Problem: at which pressure does the lattice parameter c of Li2TaNbO6 (R3) reach 13.5600 Å, within 0.0070 Å? We answer this with LDA calculations in SIESTA 5.4.2. Calculations are available only at the following settings: 0, 1.5, 3, 4.5 and 6 GPa.

We begin at 4.5 GPa and obtain 13.5267 Å.

The value so far is too low. Because pressure usually shortens the lattice parameters, the next setting should lie on the side this indicates, so we try 3 GPa. It gives 13.5611 Å.

With 13.5611 Å at 3 GPa, the target is met. In total, two runs were needed.

By interpolation, the setting for exactly 13.5600 Å is about 3.05 GPa.